Among 11 crystals with the half-Heusler structure, a crystal is sought whose elastic constant C11 is 121.86 GPa ± 5.00 GPa. Candidates are calculated one by one with MACE-MPA-0 in MACE.

The mean nearest-neighbour distance of each candidate is known from earlier calculations and is listed below.

```
candidate  mean nearest-neighbour distance (Å)
ScPtSb                                  2.7609
ScNiP                                   2.4460
LiTbSn                                  2.8643
NiReBi                                  2.6153
TiVSi                                   2.5715
LiTbBi                                  2.8791
CoNiSi                                  2.3351
NbNiSi                                  2.4486
ScRhSe                                  2.6468
LiTbSi                                  2.7111
ScAuSn                                  2.8286
```

Among crystals with the half-Heusler structure, a larger mean nearest-neighbour distance has in earlier results mostly gone with a lower elastic constant C11. The choice of candidates follows this rule. CoNiSi is calculated first. Its elastic constant C11 is 150.80 GPa. The value is above the target, which calls for a larger mean nearest-neighbour distance. ScNiP, at 2.4460 Å, gives 214.77 GPa. Deviation: the result for ScNiP lies further from the target, although its mean nearest-neighbour distance suggested otherwise. The mean nearest-neighbour distance is not decisive by itself. The search is continued. Since the value lies above the target, ScPtSb is chosen for its larger mean nearest-neighbour distance of 2.7609 Å. It yields 168.95 GPa. Since the value lies above the target, LiTbBi is chosen for its larger mean nearest-neighbour distance of 2.8791 Å. It yields 86.26 GPa. From a straight line through the two latest results, the mean nearest-neighbour distance sought is about 2.8282 Å, so ScAuSn, whose mean nearest-neighbour distance of 2.8286 Å is nearest among those remaining, is calculated next. It gives 121.34 GPa. With this result the crystal matches the target of 121.86 GPa within the tolerance, and the search stops.